A wanted density and where to find it among crystals of space group R-3m

Our task is to find, among 12 crystals of space group R-3m, a crystal with a density of 6.61 g/cm³, within 0.20 g/cm³. Each candidate is calculated in turn with PET-OMAD-S+D3(BJ), using UPET 0.3.1. For each candidate the mean atomic mass is already known, as the following table shows.

```
candidate  mean atomic mass (u)
Sb2Se3                     96.1
Bi2Te3                    160.2
YInN2                      57.9
Bi2S3                     102.8
As2Te2Se                   96.8
Al4C3                      20.6
Mg6ZnO7                    23.1
HfNCl                      76.0
LiScS2                     29.0
LiCoO2                     24.5
ScGaIn2N4                  50.0
Bi2Se3                    131.0
```

Our choice is guided by earlier results for crystals of space group R-3m, in which a higher mean atomic mass mostly went along with a higher density.

The first candidate is Bi2S3, and the calculation gives a density of 7.09 g/cm³. As the last result is too high, we pick Sb2Se3, whose mean atomic mass of 96.1 u is lower, and find 6.43 g/cm³. Since this is within the tolerance of the target, this crystal is the one we were looking for.